## Locating a crystal of specified effective electron mass among crystals that contain cadmium

The task is to find, among 9 crystals that contain cadmium, one with an effective electron mass of 0.131 mₑ to within 0.008 mₑ. Candidates are calculated one by one with AM05 in VASP 6.6.1.

The following table gives, for each candidate, the minimum direct gap as found in earlier calculations.

| candidate | structure | minimum direct gap (eV) |
|---|---|---|
| MgCd2Se2S | Imm2 | 1.28 |
| CdP2 | Pna2_1 | 1.73 |
| CdSe | zinc blende | 0.56 |
| Mg3CdO4 | Pm-3m | 3.05 |
| CsYCdN2 | P-4m2 | 1.37 |
| Zn3CdTe2S2 | Cmm2 | 0.76 |
| CdTe | zinc blende | 0.69 |
| Al4CdAs4S | R3m | 1.50 |
| Ga2CdO4 | I-4 | 1.88 |

The choice is guided by earlier results for crystals that contain cadmium, in which a larger minimum direct gap is mostly accompanied by a larger effective electron mass.

For CdSe, the first candidate, the effective electron mass comes out at 0.056 mₑ.

The value lies below the target, so Zn3CdTe2S2, whose minimum direct gap of 0.76 eV is larger, is calculated next, giving 0.110 mₑ.

The result falls short of the target. The next candidate is therefore MgCd2Se2S, whose minimum direct gap is larger at 1.28 eV, and it yields 0.135 mₑ.

That result is within the tolerance, and this crystal is therefore the one sought.